# Identification of a crystal of prescribed longitudinal speed of sound among crystals that contain antimony

For 15 crystals that contain antimony, the longitudinal speed of sound is computed one by one with PET-OMat-S+D3(BJ) using UPET, until a value of 4.65 km/s within 0.09 km/s is found. The table below lists the candidates together with their volume per atom, as obtained in earlier calculations.

| candidate | structure | volume per atom (Å³) |
|---|---|---|
| Al2InSb2As | Cm | 28.583 |
| InBi2SbTe4Se2 | Cm | 30.429 |
| AlGa5Sb6 | Cm | 28.849 |
| Sb4Te3S3 | C2/m | 28.330 |
| Al2Ga5InSb8 | Cm | 29.671 |
| Al2SbAs | P3m1 | 25.870 |
| Al2Ga2In2Sb5As | Pm | 29.823 |
| Ti2GaPt2Sb | I-42d | 18.433 |
| Al4GaSb4As | Cm | 27.678 |
| AlGa4InSb6 | R3 | 29.869 |
| VRuSb | half-Heusler | 17.794 |
| InAlSb2 | P3m1 | 31.990 |
| Ga2B2Sb2AsP | Pm | 19.713 |
| KHgSb | P6_3/mmc | 33.678 |
| AlGaInSb3 | Pm | 30.878 |

In earlier results for crystals that contain antimony, the volume per atom and the longitudinal speed of sound mostly change in opposite directions: a larger volume per atom is accompanied by a lower longitudinal speed of sound. The choice of candidates follows this trend.

Starting with AlGa4InSb6, the result is 3.92 km/s. Too low a value calls for a smaller volume per atom, and Al2SbAs, with 25.870 Å³, is calculated next, yielding 5.08 km/s. By a straight line through the last two points, the target lies near a volume per atom of 27.352 Å³. Al4GaSb4As, with 27.678 Å³, comes closest and gives 4.69 km/s. The target, 4.65 km/s, is met by this crystal, which is therefore the one sought.